The aim here is to find the biaxial strain in the (001) plane at which Lu2CdS4 (spinel) has a volume per atom of 24.532 Å³, within 0.030 Å³, using MACE-MPA-0 calculations in MACE 0.3.16. Runs are possible at -1.6, -0.8, 0, +0.8 and +1.6 % and at no other setting.

Starting at 0 % gives a value of 24.678 Å³.
At this point the result is too high. It is known that stretching a crystal usually gives it more volume, so the search moves to -1.6 %, obtaining 24.363 Å³.
Drawing a straight line through the two most recent points suggests about -0.74 %. The closest setting that can be used is -0.8 %, yielding 24.526 Å³.
With this value inside the tolerance, the workflow finishes.